The aim is to identify, among 14 crystals that contain silicon, a crystal whose band gap is 2.771 eV within 0.200 eV. Candidates are calculated sequentially with PBE+D3(BJ), using VASP. Before these calculations, all structures were relaxed with PBE.

For each candidate, the mean atomic mass is known in advance. The values are as follows.

| candidate | structure | mean atomic mass (u) |
|---|---|---|
| Si7GeC6 | Imm2 | 24.4 |
| Si3C | P3m1 | 24.1 |
| SiC | P3m1 | 20.0 |
| SiGeO4 | Cmmm | 27.5 |
| Si3Ge3N8 | Pm | 29.6 |
| MgSiO3 | C2/c | 20.1 |
| AlGaSiO5 | Pc | 25.6 |
| SiO2 | P6_222 | 20.0 |
| Si2GeO6 | C222 | 25.0 |
| SiO2 | C2 | 20.0 |
| ZnAg6Si | Pmm2 | 92.6 |
| Si4SnC5 | I-4m2 | 29.1 |
| SnGeSiC | R3m | 57.9 |
| SiGePb2C4 | P-42m | 70.4 |

For crystals that contain silicon, earlier results indicate that the band gap is mostly smaller where the mean atomic mass is higher. This trend is used to select the next candidate. For the first candidate, AlGaSiO5, the band gap comes out as 3.804 eV. This is above the target, so a crystal with a higher mean atomic mass is taken next: Si3Ge3N8, with a mean atomic mass of 29.6 u. It gives 2.946 eV. The value is within the tolerance of the target, so this is the crystal that was looked for, and two runs were needed.